For 13 crystals of space group Pm that contain germanium, the task is to find one whose density equals 12.027 g/cm³ within 0.300 g/cm³, by calculating the density of single candidates in GPAW 26.7.0 with PBEsol. The mean atomic mass of each candidate is already known and is listed below.

| candidate | mean atomic mass (u) |
|---|---|
| Ni3PtSi3Ge | 66.01 |
| Pd2Ru2Si3Ge | 71.48 |
| Ni3PdGe4 | 71.63 |
| TaGe | 126.79 |
| PtIr3Si2Ge2 | 121.65 |
| CoPd2PtGe4 | 94.67 |
| HfSi5Ge3C3 | 47.74 |
| Ge3SnSe4 | 81.56 |
| SiGe4SnN8 | 39.24 |
| Si6GeC | 31.64 |
| Si5Ge5Sn2 | 61.75 |
| TiMo3Ge8 | 76.40 |
| PdPt3Si2Ge2 | 111.64 |

The choice of candidates is guided by earlier results for crystals of space group Pm that contain germanium, in which a higher mean atomic mass mostly goes with a higher density. TiMo3Ge8 was calculated first and yielded 8.093 g/cm³. Being below the target, the result points to a higher mean atomic mass. For PdPt3Si2Ge2 (mean atomic mass 111.64 u), the calculation gave 11.967 g/cm³. The value falls within the tolerance, so the search was stopped at this crystal.